Among 9 antimony-doped crystals, we search for one whose substitution energy is 0.79 eV within 0.05 eV. The candidates are calculated one by one with SevenNet-0+D3(BJ), using SevenNet 0.13.0.

From earlier calculations, the change in volume per atom of each candidate is already known. The values are listed below.

| candidate | crystal structure | defect | change in volume (%) |
|---|---|---|---|
| ZrHf2Se3S3 | P3m1 | Sb-doped, cell of 36 atoms | 3.6 |
| MoTeSe | P-6m2 | Sb-doped, cell of 24 atoms | 1.4 |
| Sn2SeS3 | P3m1 | Sb-doped, cell of 36 atoms | 0.0 |
| GaIn3Te2Se2 | P3m1 | Sb-doped, cell of 32 atoms | 1.3 |
| TiSnSeS3 | P3m1 | Sb-doped, +1.6% biaxial strain in the (0001) plane, cell of 24 atoms | 1.2 |
| ZrSe2 | CdI2 type | Sb-doped, +0.75% biaxial strain in the (0001) plane, cell of 27 atoms | 2.2 |
| Bi2Te2S | R-3m | Sb-doped, cell of 35 atoms | -0.4 |
| MgCd5TeSe5 | Cm | Sb-doped, cell of 36 atoms | 0.9 |
| TiSnSe4 | P3m1 | Sb-doped, cell of 24 atoms | -0.4 |

To choose among the candidates, we relied on a trend seen in earlier results for antimony-doped crystals: a larger change in volume per atom mostly comes with a higher substitution energy. The search begins with Sb-doped ZrHf2Se3S3. Its substitution energy is 2.84 eV. To bring the value down, we take Sb-doped Sn2SeS3, which has a smaller change in volume per atom (0.0 %). This gives 0.81 eV. Since this crystal meets the target, we stop here.